The question is which biaxial strain in the (0001) plane brings the mean nearest-neighbour distance of BaNaBi (P-62m) to 3.4123 Å, with a tolerance of 0.0020 Å. It is answered with PBEsol calculations in GPAW. Results can be obtained for 0, +0.75, +1.5 and +2.25 %, and for no setting in between or beyond.

A first run at +2.25 % yields 3.4242 Å. The next run uses +1.5 % and gives 3.4121 Å. It was chosen because the value so far is too high and stretching a crystal usually moves its atoms apart. This meets the target within the tolerance. The search ends after two runs.